Question: which strain along [001] under uniaxial stress gives Ni3CuSn2Bi (Cm) a volume per atom of 16.793 Å³, within 0.006 Å³? It is answered by runs with PBEsol in VASP. Runs can be done only at -2, -1, 0, +1 and +2 %.

Run one is made at 0 % and gives 16.827 Å³. Known from physics: stretching a crystal usually gives it more volume. With the current value too high, the search moves to -2 % and obtains 16.747 Å³. Drawing a straight line through the last two results puts the target at about -0.9 %, so -1 % is run next and gives 16.793 Å³. This is within the tolerance, so the search ends here.